The Young's modulus of Ge3N4 (P6_3/m) is to be brought to 204.4 GPa (tolerance 5.0 GPa) by varying the share of Ge replaced by Si. Each run uses PET-OMat-S+D3(BJ) in UPET. Settings that can be run are limited to 0, 33.3, 66.7, 83.3 and 100 %.

Starting at 83.3 %, the result is 280.6 GPa. Too high. One run does not show which way to go, so a second run at 100 %: 303.7 GPa. From a linear estimate through the last two points, the target lies at about 28 %. The nearest setting available is 33.3 %, which gives 228.2 GPa. A linear estimate gives about 12 %. Run at 0 %, nearest possible: 205.7 GPa. That meets the target 204.4 GPa within tolerance. Search stopped after four runs.